For MnPbI2Cl2 (single layer), the aim was to find the biaxial strain in its plane at which the mean nearest-neighbour distance came to 2.7355 Å, to within 0.0020 Å. This was done by calculations with PBEsol, using GPAW 26.7.0. Calculations could be performed at 0, +1.2, +2.4 and +4.8 %, and at these settings alone.

At 0 %, the first calculation yielded 2.7259 Å. Because stretching a crystal usually moves its atoms apart, and the value up to this point was too low, +1.2 % was taken as the next setting. It yielded 2.7353 Å. This lay within the tolerance of the target, and the search ended there after two runs.